**Selecting a crystal by band gap among crystals of three elements**

This search looks among 11 crystals of three elements for a band gap of 5.4 eV, within 0.2 eV, calculating one candidate at a time with PBE+D3(BJ) in VASP.

The table lists the mean atomic mass of each candidate, which is already known.

| candidate | structure | mean atomic mass (u) |
|---|---|---|
| Cs2Ga2Se5 | C2/c | 88.90 |
| CsTa2S4 | P-6m2 | 89.01 |
| SnPb3O4 | Pmm2 | 100.54 |
| P2C2O | I4/mmm | 20.39 |
| As10Se12S3 | P1 | 71.72 |
| P2C2O | P-3m1 | 20.39 |
| H3C2N | P2_1/c | 6.84 |
| HClF2 | P6/mmm | 18.61 |
| CsHS | I4/m | 55.33 |
| Sn8HSe8 | F-43m | 93.09 |
| H3OF | P1 | 7.60 |

The choice is guided by earlier results for crystals of three elements: those with a higher mean atomic mass mostly have a smaller band gap.

For the first candidate, Cs2Ga2Se5, the result is 2.0 eV. Since the result is too low, P2C2O (P-3m1) is chosen for its lower mean atomic mass (20.39 u). It gives 0.0 eV. Contrary to the rule of thumb, the value for P2C2O (P-3m1) is further from the target, so more than mean atomic mass matters. The search proceeds. Since the result is too low, H3C2N is chosen for its lower mean atomic mass (6.84 u). It gives 6.7 eV. A straight line through the last two results puts the target at a mean atomic mass of about 9.47 u. Of those left, H3OF comes nearest (7.60 u), and it gives 5.4 eV. This is within the tolerance of the target, so this crystal is the one sought.